## Screening crystals that contain platinum by mean nearest-neighbour distance

Goal: a mean nearest-neighbour distance of 2.702 Å, within 0.007 Å, among 12 crystals that contain platinum. Candidates are calculated singly with EAM in LAMMPS.

The table below lists the mean atomic mass of every candidate, known beforehand.

\begin{tabular}{lr}
\hline
candidate & mean atomic mass (u) \\
\hline
FeCo6Pt7 (C2/m) & 126.8 \\
AlCuPt6 (P4/mmm) & 157.6 \\
FeCo2Pt (P4/mmm) & 92.2 \\
AlPtW6 (Pm-3) & 165.6 \\
Co2Ni8PdPt (Pm) & 74.1 \\
Ni5Pt (P2/m) & 81.4 \\
CoNi2Cu6Pt3 (Pmm2) & 95.2 \\
FePt5 (P-3m1) & 171.9 \\
CoCuPt (P3m1) & 105.9 \\
Fe2NiPt (Pmmm) & 91.4 \\
Fe3Pd4Pt (I4/mmm) & 98.5 \\
Fe4Co2NiPt (C2/m) & 74.4 \\
\hline
\end{tabular}

Earlier results for crystals that contain platinum show that those with a higher mean atomic mass mostly have a larger mean nearest-neighbour distance. This guides the choice of the next candidate.

First comes FeCo2Pt, whose mean nearest-neighbour distance is 2.557 Å. The value falls short of the target. A crystal with a higher mean atomic mass is next, AlCuPt6 with 157.6 u, and it gives 2.707 Å. This is the crystal sought. It was found after two runs.